Which of 10 crystals that contain hafnium has a basal-plane product of resistivity and mean free path of 12.760 ×10⁻¹⁶ Ω m², within 0.300 ×10⁻¹⁶ Ω m²? To find out, we calculate the basal-plane product of resistivity and mean free path with r2SCAN in the unnamed plane-wave code, one candidate at a time.

The following table gives, for each candidate, the volume per atom found in earlier calculations.

| candidate | structure | volume per atom (Å³) |
|---|---|---|
| HfWSi | P3m1 | 17.77 |
| HfNb2C3 | P-3m1 | 11.63 |
| HfMoSi4 | P4/mmm | 14.58 |
| Hf2Cu | I4/mmm | 18.53 |
| Hf2C | R-3m | 16.34 |
| Hf2Ge | I4/mcm | 19.19 |
| HfMoCN | P3m1 | 11.16 |
| Zr2Hf2C | P4/mmm | 19.32 |
| HfTi2CN2 | P-3m1 | 10.52 |
| ScHfSn | P4/nmm | 23.33 |

To choose among the candidates, we relied on a trend seen in earlier results for crystals that contain hafnium: a larger volume per atom mostly goes with a larger basal-plane product of resistivity and mean free path.

1. We start with Hf2Ge. Its basal-plane product of resistivity and mean free path is 30.067 ×10⁻¹⁶ Ω m².
2. The result is above the target. Following the rule of thumb, we turn to a smaller volume per atom and try HfTi2CN2 (10.52 Å³), which gives 8.200 ×10⁻¹⁶ Ω m².
3. The last two results define a straight line, which meets the target at a volume per atom of about 12.33 Å³. Of the remaining candidates, HfNb2C3 with 11.63 Å³ is nearest to this, and it gives 11.583 ×10⁻¹⁶ Ω m².
4. Since we are below the target, we look for a larger volume per atom. For HfMoSi4 it is 14.58 Å³, and the result is 12.637 ×10⁻¹⁶ Ω m².

This crystal is therefore the one we set out to find, with 12.760 ×10⁻¹⁶ Ω m² as the target, and no further candidates needed checking.